# Finding the strain along [010] under uniaxial stress that gives Co4Si3Ge (P2_1) a target volume per atom

At what strain along [010] under uniaxial stress does the volume per atom of Co4Si3Ge (P2_1) come to 11.780 Å³, within 0.009 Å³? To find out, we ran r2SCAN calculations in VASP 6.6.1 at several settings. Only the settings 0, +1.2, +2.4 and +3.6 % are available for runs, so the search is limited to these.

The search begins at 0 %, where the value is 11.722 Å³. Our current value is too low. Physics points the way here: stretching a crystal usually gives it more volume. Following that, we moved to +1.2 % and obtained 11.762 Å³. That moved in the right direction without reaching the target, so we continue to +2.4 % and get 11.805 Å³. The target of 11.780 Å³ lies between the results for +1.2 % and +2.4 %, two neighbouring settings, and neither is close enough to count. The search therefore ends with +1.2 % as the closest setting, at 11.762 Å³. Linear interpolation between the two results suggests the target would be reached at about +1.7 %.